The goal is to find the pressure at which the lattice parameter c of SrTi2PbO6 (P4/mmm) comes to 7.7936 Å, give or take 0.0040 Å. The tool for this is PBEsol, run in Quantum ESPRESSO 7.5. The calculations could be run only at 0, 2, 4 and 6 GPa.

We start at 0 GPa. The result is 7.8179 Å. The value stands too high at this point. Because pressure usually shortens the lattice parameters, the right move is clear. The search goes to 2 GPa. There it finds 7.7909 Å. It lies within the tolerance of the target. No further run is needed.